For In2AsP (R3m), the biaxial strain in the (0001) plane giving a mean nearest-neighbour distance of 2.580 Å, to within 0.001 Å, was sought through a series of calculations with GFN1-xTB in tblite 0.8.0. The available settings were limited to -1.5, 0, +1.5 and +3 %, and no runs were made at other values.

A first calculation at 0 % yielded 2.590 Å.

It was known that stretching a crystal usually moves its atoms apart. As the value was too high, −1.5 % was chosen next, and it gave 2.580 Å. The result lay within the tolerance around the target of 2.580 Å, so no further run was made.